**Finding the thickness of a film with (11-20) faces that gives AlGaPN (R3m) the wanted surface energy**

To find at which thickness of a film with (11-20) faces the surface energy of AlGaPN (R3m) comes to 0.44 J/m², within 0.02 J/m², we ran calculations with PBEsol in the unnamed code. Only the settings 5.1, 6.9, 8.6 and 10.3 Å can be used for the calculations.

Starting at 5.1 Å, the calculation gives 0.79 J/m². The starting setting sat at the edge of what is available, and the value it produced is too high. That leaves only settings on one side. Running 8.6 Å next gives 0.45 J/m². That is within the accepted range of the target, so the search finishes here.